# Which of the sheets that contain selenium has the wanted electron affinity

Which of 10 sheets that contain selenium has an electron affinity of 4.64 eV, within 0.04 eV? The electron affinity is calculated with PBE+D3 in Quantum ESPRESSO 7.5, one candidate at a time. All structures come from an earlier relaxation with PBE+D3(BJ).

We start from earlier calculations of the band gap. The table gives it for every candidate.

| candidate | form | band gap (eV) |
|---|---|---|
| Ga2TeSe | 2 layers | 1.065 |
| Bi2Se3 | 3 layers | 0.396 |
| GeSn2Se6 | 2 layers | 0.245 |
| Bi2Te2Se | single layer | 0.920 |
| BiSbTe2Se | 2 layers | 0.433 |
| InSe | single layer | 1.618 |
| Sb2TeSe2 | 3 layers | 0.341 |
| SnSe2 | 5 layers | 0.508 |
| BiSbTeSe2 | single layer | 0.901 |
| SnSeS | 3 layers | 0.887 |

Earlier results for sheets that contain selenium show that a larger band gap mostly goes with a smaller electron affinity. This guides the choice among these candidates. We start with SnSeS, which gives 5.26 eV. Above target. We move to a larger band gap and calculate InSe, at 1.618 eV. This gives 4.38 eV. This is too low. The next candidate should have a smaller band gap. Ga2TeSe, at 1.065 eV, gives 3.90 eV. Contrary to the rule of thumb, Ga2TeSe moved the result away from the target. The band gap does not account for everything. More candidates follow. Since the result is too low, the next choice is BiSbTeSe2, with a smaller band gap of 0.901 eV. The calculation gives 4.68 eV. The result matches the target within the tolerance. The search ends with this crystal after four runs.